Among 9 crystals of three elements, we look for a Debye temperature of 314.6 K, with a tolerance of 9.0 K. The Debye temperature is calculated with SevenNet-l3i5+D3(BJ) in SevenNet 0.13.0, one crystal after another.

The mean nearest-neighbour distance of each candidate is known from previous calculations and is given in the table.

| candidate | structure | mean nearest-neighbour distance (Å) |
|---|---|---|
| Si2SnO6 | C2 | 1.6657 |
| Si4GeC5 | R3m | 1.8911 |
| NaNbO3 | R3c | 2.0052 |
| Na3Ag2Cl5 | C2/m | 2.7686 |
| Na2GeO2 | P2_12_12_1 | 2.0405 |
| In3As2P | C2 | 2.5946 |
| Na2SnO2 | P2_12_12_1 | 2.1585 |
| Na3AsSe3 | R3c | 2.6418 |
| Na2PbO2 | P2_12_12_1 | 2.2262 |

Among crystals of three elements, a larger mean nearest-neighbour distance has in earlier results mostly gone with a lower Debye temperature, and we use this to pick the next candidate.

The search begins with NaNbO3. Its calculated Debye temperature is 435.6 K. This is too high, so we go to a crystal with a larger mean nearest-neighbour distance: Na2SnO2, whose mean nearest-neighbour distance is 2.1585 Å. It gives 311.4 K. So this is the crystal that matches the target of 314.6 K, and the search ends.